Searching crystals of space group Pmm2 that contain nitrogen for a given band gap

Problem: from 10 crystals of space group Pmm2 that contain nitrogen, find a crystal with a band gap of 0.42 eV (tolerance 0.05 eV). The band gap is computed with rev-vdW-DF2 in VASP for one candidate at a time.

The mean nearest-neighbour distance of each candidate is known from earlier calculations and is listed below.

```
candidate     mean nearest-neighbour distance (Å)
AlBSbN                                       1.77
SiH5CBrN2Cl2                                 1.51
GaB3P2N2                                     1.62
AlB3As2N2                                    1.63
B2PN                                         1.56
Sc2GaBN4                                     1.76
AlB3Sb2N2                                    1.70
Al4B4PN7                                     1.61
SnPbNF                                       2.27
AlB3P2N2                                     1.61
```

For crystals of space group Pmm2 that contain nitrogen, earlier results suggest that a larger mean nearest-neighbour distance usually comes with a smaller band gap, so the choice follows that trend.

First, AlB3P2N2 is calculated, with a band gap of 0.53 eV. The last value is too high. Choosing a larger mean nearest-neighbour distance leads to AlB3As2N2, with a mean nearest-neighbour distance of 1.63 Å, which gives 0.35 eV. A candidate with a smaller mean nearest-neighbour distance should bring the value up. The next one is GaB3P2N2, whose mean nearest-neighbour distance is 1.62 Å, and it gives 0.42 eV. The search ends here after three runs: this crystal meets the target.